A target band gap among crystals that contain indium

Which of 12 crystals that contain indium has a band gap of 2.007 eV, within 0.080 eV? We calculate the band gap for one candidate at a time, with PBEsol in SIESTA 5.4.2.

Here is the formation energy of each candidate, as known from earlier calculations.

| candidate | structure | formation energy (eV/atom) |
|---|---|---|
| ScGa2InO6 | P-3m1 | −2.33 |
| Y2ScInN4 | R3m | −1.61 |
| In3Sb2As | P3m1 | −0.11 |
| YInPt2Bi | P4/nmm | −0.46 |
| Sc3InN4 | Pm-3m | −1.72 |
| CsRbInAgCl6 | F-43m | −1.65 |
| ScAl2InN4 | P4mm | −1.22 |
| ScInBi2O6 | R-3 | −2.02 |
| HfInFeCo | F-43m | −0.18 |
| Y6ScInN8 | R-3m | −1.86 |
| GaInAs2 | P3m1 | −0.24 |
| InCuSO | R3m | −0.63 |

For crystals that contain indium, earlier results link the two properties: when the formation energy is higher, the band gap is mostly smaller. We choose candidates with this in mind.

1. First we calculate InCuSO. We get 0.000 eV.
2. Below the target. Next comes ScGa2InO6, with a lower formation energy of −2.33 eV/atom. It gives 2.062 eV.

This is the crystal we are looking for, so the search ends.